Calculations with Tersoff, run in LAMMPS 22 Jul 2025, are used to find the biaxial strain in the (001) plane that brings the density of Si11Ge (Cm) to 2.54 g/cm³, allowing 0.01 g/cm³ either way. Any answer has to come from a short list, since runs are available at 0, +1.2, +2.4 and +3.6 % and nowhere in between.

At 0 %, the starting point, the result is 2.61 g/cm³. So far the value is too high. Since stretching a crystal usually lowers its density, the next setting to try is +1.2 %, which gives 2.57 g/cm³. If the last two results are joined by a straight line, the target lies at about +2.1 %. The nearest setting available, +2.4 %, gives 2.54 g/cm³. The result is within the tolerance, so the search finishes after three runs.